We look for a crystal with a density of states near the Fermi level of 0.84 states/eV per atom, within 0.02 states/eV per atom. There are 8 films with (110) faces that contain nickel to choose from. Each candidate is calculated on its own, with WC in SIESTA 5.4.2. The table below shows the mean nearest-neighbour distance for each candidate. These values come from earlier calculations.

```
candidate,crystal structure,film,mean nearest-neighbour distance (Å)
Fe2Ni3Ru(110),–,"10 Å, Ru at the surface",2.45
MnFe2Ni3(110),–,"10 Å, Mn at the surface",2.45
AlFe2Ni3(110),–,"10 Å, Al at the surface",2.46
FeNi(110),P4/mmm,8.7 Å,2.44
NiCu(110),P4/mmm,3.5 Å,2.39
ZnNi(110),P4/mmm,11.5 Å,2.45
MnNi2(110),–,"8 Å, Ni at the surface",2.39
MnFeNi(110),–,"8 Å, Fe at the surface",2.43
```

Among films with (110) faces that contain nickel, the density of states near the Fermi level is mostly lower where the mean nearest-neighbour distance is larger. This is known from earlier results. We choose candidates with it in mind. Candidate 1 is MnFe2Ni3(110). We get a density of states near the Fermi level of 0.75 states/eV per atom. The value is below the target. So the next crystal should have a smaller mean nearest-neighbour distance. FeNi(110) has 2.44 Å, and it gives 0.84 states/eV per atom. This is the crystal we were looking for.